We used the unnamed code with r2SCAN to work out which biaxial strain in the (001) plane gave IrRuSiGe (P4mm) an in-plane stress of -3.2 GPa, allowing 0.4 GPa either way. Only the settings -1, -0.5, +0.5 and +1 % are admissible for the calculations.

To begin with we ran at +0.5 %, and the result was 1.9 GPa. Since more stretching needs more tensile stress, and our value was too high, we went to -1 % next. It came out at -4.2 GPa. The target lay between the results at -1 % and +0.5 %, so the next run was at -0.5 %, between the two. It gave -2.1 GPa. We ran out of settings without a match. The neighbouring settings -1 % and -0.5 % bracketed -3.2 GPa, yet both results missed the tolerance. Of the two, -1 % came closest, at -4.2 GPa. Drawing a straight line between them put the target at roughly -0.76 %.